**Which pressure gives NbC (rock salt) the wanted volume per atom**

I looked for the pressure that gives NbC (rock salt) a volume per atom of 11.24 Å³, allowing 0.02 Å³ either way. The calculations use MACE-MPA-0 in MACE. The available runs cover 0, 2.5, 5, 7.5 and 10 GPa and nothing in between.

My first calculation is at 0 GPa. It gives 11.41 Å³.

At this point the value was too high, and it is known that pressure lowers the volume per atom. Following that, I tried 2.5 GPa, which gave 11.32 Å³.

A straight line through the last two runs reaches the target at about 4.7 GPa. The nearest setting available is 5 GPa, which gives 11.24 Å³.

That is within the tolerance, so I ended the search here after three runs.